I looked for one of 11 crystals of three elements with a Young's modulus of 105.4 GPa within 8.0 GPa, calculating the candidates one by one with MACE-MPA-0 in MACE 0.3.16. For each candidate, the volume per atom is known from earlier work, and I've listed it below.

| candidate | structure | volume per atom (Å³) |
|---|---|---|
| Ga2Fe3Ag3 | Pmmm | 15.05 |
| Ir2RuSi6 | P-3m1 | 15.57 |
| LaZn3O4 | P-43m | 14.87 |
| LuTiB4 | Immm | 9.89 |
| Nb4VN5 | I4/mmm | 10.61 |
| ZrTaGe2 | P4/mmm | 18.90 |
| YAs3O8 | Cm | 11.55 |
| ScIn3O6 | R-3 | 12.95 |
| CdGeO3 | R-3c | 10.76 |
| Zn8AgAu7 | Pm-3m | 16.14 |
| AlNO4 | P3_221 | 10.27 |

For crystals of three elements, previous results suggest that where the volume per atom is larger, the Young's modulus is mostly lower. I let that guide the search. The search began with Nb4VN5, giving 240.1 GPa. Being above the target, this pointed towards a larger volume per atom, so I took ScIn3O6 next, with a volume per atom of 12.95 Å³, and got 171.3 GPa. Drawing a straight line through the two latest results gives about 15.19 Å³ for the volume per atom. Ga2Fe3Ag3, at 15.05 Å³, is the nearest of the remaining crystals, and its result was 102.9 GPa. This crystal fits the target, so no further candidates needed checking.